## Which of the films that contain phosphorus has the wanted surface energy?

Which of 11 films that contain phosphorus has a surface energy of 0.892 J/m², to within 0.060 J/m²? We calculate the surface energy for one candidate at a time, using r2SCAN in GPAW 26.7.0.

We start from what earlier calculations have already established, namely the mean nearest-neighbour distance of each candidate, given in the table that follows.

| candidate | crystal structure | film | mean nearest-neighbour distance (Å) |
|---|---|---|---|
| Al2SbP(11-20) | R3m | 8.3 Å | 2.42 |
| Cd2PCl(11-20) | P3m1 | 8.6 Å | 2.50 |
| AlTlAsP(11-20) | P3m1 | 12.3 Å | 2.45 |
| CdGeP2(110) | I-42d | 4.0 Å | 2.31 |
| InP(11-20) | wurtzite | 6.2 Å | 2.53 |
| ZnSiAsP(010) | Cc | 11.6 Å | 2.30 |
| AlP(110) | zinc blende | 3.9 Å | 2.28 |
| Ga3As2P(010) | Imm2 | 17.8 Å | 2.40 |
| BP(110) | zinc blende | 20.8 Å | 1.95 |
| GaP(110) | zinc blende | 11.7 Å | 2.35 |
| B3AsP2(11-20) | P3m1 | 9.8 Å | 1.95 |

Earlier results for films that contain phosphorus show that mean nearest-neighbour distance and surface energy mostly move in opposite directions, so that a larger mean nearest-neighbour distance tends to go with a smaller value of surface energy. We use this to guide the choice among the candidates.

For Ga3As2P(010), our first candidate, the result is 0.725 J/m².

We are below the target and therefore move to a smaller mean nearest-neighbour distance. For GaP(110), at 2.35 Å, we find 0.901 J/m².

The result meets the condition, so this is the crystal sought, found after two runs.